# Finding the strain along [100] under uniaxial stress that gives TaCo2Ru (P4/mmm) a chosen volume per atom

For TaCo2Ru (P4/mmm) I look for the strain along [100] under uniaxial stress at which the volume per atom comes to 13.13 Å³, within 0.01 Å³, using BEEF-vdW calculations in VASP. Keep in mind that the only settings I am able to compute are -1.2, 0, +1.2 and +2.4 %.

The first run, at 0 %, gives 13.09 Å³.

I have a value that is too low. Because stretching a crystal usually gives it more volume, the next setting to try is +2.4 %, and it yields 13.17 Å³.

A linear estimate based on the last two runs points to about +1.2 %. At +1.2 %, the nearest available setting, the result is 13.13 Å³.

The result lies within the tolerance of the target, so I am done after three runs.

I collect every run from the steps above in the following table, in the order in which they were made.

| strain (%) | volume per atom (Å³) |
|---|---|
| 0 | 13.09 |
| 2.4 | 13.17 |
| 1.2 | 13.13 |